This search determines the strain along [110] under uniaxial stress that brings the transverse strain of BaTe (rock salt) to -0.417 % (tolerance 0.040 %). Each run is an rSCAN calculation in GPAW. Runs are available only at -1.5, -0.75, +0.75 and +1.5 %.

At -0.75 %, the starting point, the result is 0.221 %. The last result is too high. Given that a crystal that is stretched in one direction usually shrinks across it, the search continues with +1.5 %. The result there is -0.437 %. This is within the tolerance, and the search ends. Linear interpolation between the runs places the exact value of -0.417 % at about +1.432 %.